The goal is a band gap of 4.550 eV for ZrHfSiGeO8 (I-4), within 0.010 eV. We change the strain along [100] under uniaxial stress and calculate the band gap with r2SCAN, using VASP. The structures used here come from an earlier relaxation with PBE, which is another method. The available settings are 0, +0.75, +1.5 and +2.25 %. No other values can be used.

Run 1 is at 0 %. We get 4.622 eV. The first run used the setting at one end of the range, and its value is too high. Only settings on one side are left. The next run uses +1.5 %. It gives 4.518 eV. A straight line through the last two points crosses the target near +1.04 %. The closest setting we can run is +0.75 %. It gives 4.572 eV. No setting meets the tolerance. The neighbouring settings +0.75 % and +1.5 % give results on either side of 4.550 eV. The better of the two is +0.75 %, at 4.572 eV. Linear interpolation puts the target near +1.06 %.